## Looking through crystals that contain sodium for a given mean nearest-neighbour distance

Among 10 crystals that contain sodium, which one reaches a mean nearest-neighbour distance of 2.302 Å within 0.030 Å? The mean nearest-neighbour distance is calculated for a single candidate at a time, using r2SCAN in the unnamed code.

The table below lists the known mean atomic mass of each candidate.

| candidate | structure | mean atomic mass (u) |
|---|---|---|
| Na7Ag2P3 | C2/m | 39.1 |
| Na2CuPS4 | I-4 | 33.6 |
| NaPt4Sb2 | R-3m | 149.5 |
| Na2MnN2 | P-3m1 | 25.8 |
| Na3V6N11 | P4bm | 26.4 |
| NaS | P-62m | 27.5 |
| NaC | Immm | 17.5 |
| Na2GaInS4 | I-4 | 44.8 |
| K4Na4ICl3O2 | Amm2 | 36.7 |
| K2Na3I5 | I4/mmm | 78.2 |

Among crystals that contain sodium, a higher mean atomic mass has mostly gone together with a larger mean nearest-neighbour distance in earlier results. This helps us decide which candidate to try. For the first candidate, Na2GaInS4, the calculation gives 2.429 Å. That is too high, so next comes a crystal with a lower mean atomic mass: Na2CuPS4, whose mean atomic mass is 33.6 u. It gives 2.296 Å. With this result inside the tolerance, the search has found its crystal after two runs.